### Dependence of the strain normal to the plane of LuOs3B2 (P6/mmm) on the biaxial strain in the (10-10) plane

The question here is which biaxial strain in the (10-10) plane gives LuOs3B2 (P6/mmm) a strain normal to the plane of -0.79 %, within 0.20 %. It is answered by a series of r2SCAN calculations in VASP 6.6.1. Calculations are available only at the settings -1.6, -0.8, +0.8 and +1.6 %.

A first calculation at +1.6 % gives a value of -1.47 %. At this stage the value was too low. It is known that a crystal that is stretched in a plane usually gets thinner across it. The search therefore turned to +0.8 %, and the result was -0.74 %. This meets the target of -0.79 % within the tolerance, and the search concludes after two runs.